The aim here is to find the share of P replaced by As that gives CdGeP2 (R3m) a lattice parameter a of 7.0861 Å within 0.0090 Å. All calculations were done with PET-OMAD-S in UPET 0.3.1. Only 0, 37.5, 50, 87.5 and 100 % can be used as settings.

The first run, at 100 %, gives 7.2669 Å. First run: an extreme setting, and the value is too high. There is nothing further out in that direction, so the search moves the other way. 87.5 % gives 7.2253 Å.

A linear estimate from the last two points gives about 46 %, so I chose the nearest available setting, 50 %. This yields 7.0878 Å. This is within the tolerance of the target, so I stopped the search here.